Which of 11 films that contain iridium has a surface energy of 1.659 J/m², within 0.080 J/m²? The surface energy is calculated with r2SCAN in VASP, one candidate at a time.

Known values of the mean nearest-neighbour distance, from earlier calculations:

```
candidate      crystal structure    film  mean nearest-neighbour distance (Å)
NiIrSiGe(110)               Pmm2   6.8 Å                                2.374
IrRu3(100)                  Imm2   6.8 Å                                2.568
PtIrSi2(100)              Pmn2_1   7.1 Å                                2.337
Ba2IrO4(001)              I4/mmm   6.6 Å                                2.247
CdIr4(10-11)                R-3m   7.1 Å                                2.640
IrW(100)                    Pmma   6.7 Å                                2.664
Al2CuIr(110)                Cmme   6.4 Å                                2.511
IrGeP(110)                Pmn2_1  10.1 Å                                2.329
IrWO4(010)                  Cmmm   6.7 Å                                1.965
NiIrSi2(100)              Pmn2_1   3.4 Å                                2.222
Zr2Ir(101)                I4/mcm   8.5 Å                                2.664
```

For films that contain iridium, earlier results link a larger mean nearest-neighbour distance to a higher surface energy in most cases, which helps pick the next candidate.

The search starts with PtIrSi2(100), which gives 2.060 J/m². The last result is too high. A smaller mean nearest-neighbour distance points to NiIrSi2(100) (2.222 Å), which gives 1.953 J/m². The result exceeds the target, so a crystal with a smaller mean nearest-neighbour distance follows. IrWO4(010), with 1.965 Å, gives 1.227 J/m². The search stops here. Judging by the results and the rule that guided the search, a crystal with 1.659 J/m² should have a mean nearest-neighbour distance from 1.965 Å to 2.222 Å. No candidate still untried has a mean nearest-neighbour distance in that window. The closest was NiIrSi2(100), with 1.953 J/m².